### Protocol: the biaxial strain in the (0001) plane needed for a target density of SiSn (wurtzite)

I want to find the biaxial strain in the (0001) plane at which SiSn (wurtzite) has a density of 4.388 g/cm³, within 0.007 g/cm³. For this, I run PBE calculations in Quantum ESPRESSO. My calculations are restricted to the settings -0.5, 0, +0.5 and +1 %, so I cannot evaluate any value in between.

At 0 %, the first calculation yields 4.372 g/cm³. The result so far is too low. Since stretching a crystal usually lowers its density, I move to -0.5 %, which gives 4.409 g/cm³. The search ends without a match. Neighbouring settings -0.5 % and 0 % bracket the target of 4.388 g/cm³, yet both results stay outside the tolerance. I record 0 % as the closest, with 4.372 g/cm³, and note that linear interpolation puts the target at about -0.22 %.